### Elastic constant C12 among crystals of space group P3m1 that contain tin

Target: elastic constant C12 of 37 GPa, tolerance 2 GPa, among 9 crystals of space group P3m1 that contain tin. Elastic constant C12 is computed per candidate, using MACE-MPA-0 in MACE. For each candidate, volume per atom is already known from earlier calculations:

| candidate | volume per atom (Å³) |
|---|---|
| TiSnTe | 23.893 |
| Ge3Sn7Pb2 | 33.637 |
| Si2GeSnC2 | 15.794 |
| BaSrSnPbO6 | 19.412 |
| CuPdSn2 | 20.094 |
| TiSnS | 19.865 |
| Si5SnC6 | 11.420 |
| TiSnSe | 21.610 |
| Ag5Pd4Sn3 | 18.011 |

For crystals of space group P3m1 that contain tin, a larger volume per atom has mostly gone with a lower elastic constant C12 in earlier results. That trend steers the selection. Run 1, BaSrSnPbO6: 5 GPa. This lies below the target. A crystal with a smaller volume per atom is tried next: Si5SnC6, at 11.420 Å³. The result is 116 GPa. The last two points, joined by a straight line, reach the target at volume per atom ≈ 17.108 Å³. Next Ag5Pd4Sn3 (18.011 Å³): 81 GPa. After three runs, the search stops here. The trend in the results and the search rule place the wanted volume per atom between 18.011 Å³ and 19.412 Å³, and no untried crystal has a value there. The nearest was BaSrSnPbO6's, at 5 GPa.